We search for the pressure at which the change in volume per atom of Al10WMo (P312) reaches −7.2 % within 0.3 %, computing each run with LDA in VASP 6.6.1. We restrict the calculations to the settings 4, 8, 12 and 16 GPa, since the setup admits no others.

The first run, at 8 GPa, gives −5.2 %. Too high. A single run gives no direction, so we add a run at 16 GPa, which yields −9.3 %. A linear estimate from the last two runs places the target near 11.9 GPa. We run at 12 GPa, the closest setting available, and obtain −7.3 %. This is close enough to the target of −7.2 %, and the protocol ends after three runs.